Among 12 crystals of space group Cm, we search for one with a density of 5.488 g/cm³ within 0.100 g/cm³, calculating each candidate separately with LDA in SIESTA.

The following table gives the known mean atomic mass of each candidate.

```
candidate     mean atomic mass (u)
AlGa2InP4                    50.64
Si2Sn2SO7                    36.47
CdPbS2                       95.93
In4As2PN                     81.76
NbWI2N2                      93.09
CaCu2SnSe3S                  69.36
AlGa4Sb2As2P                 73.02
Ga3In3Se4S2                  77.80
AlGaIn6N8                    56.11
AlGa4Sb2P3                   64.23
Al2In4As3P3                  69.24
Si3Ge3Sn2                    67.45
```

Among crystals of space group Cm, a higher mean atomic mass has mostly come with a higher density in earlier results. The search used this to decide which candidate to try.

1. We start with CdPbS2, which gives a density of 7.188 g/cm³.
2. The value lies above the target. The next candidate, AlGa4Sb2As2P, has a lower mean atomic mass of 73.02 u and gives 5.053 g/cm³.
3. The last two results give a linear estimate of about 77.69 u for the mean atomic mass. Among the candidates left, Ga3In3Se4S2 is closest with 77.80 u, and its result is 5.205 g/cm³.
4. A straight line through the last two results suggests a mean atomic mass near 86.70 u. Of those remaining, In4As2PN (81.76 u) is closest, and it gives 5.754 g/cm³.

From the results so far and the rule that guided the search, the wanted crystal should have a mean atomic mass between 77.80 u and 81.76 u. None of the untried candidates lies in this range. The closest result was that of In4As2PN, with 5.754 g/cm³.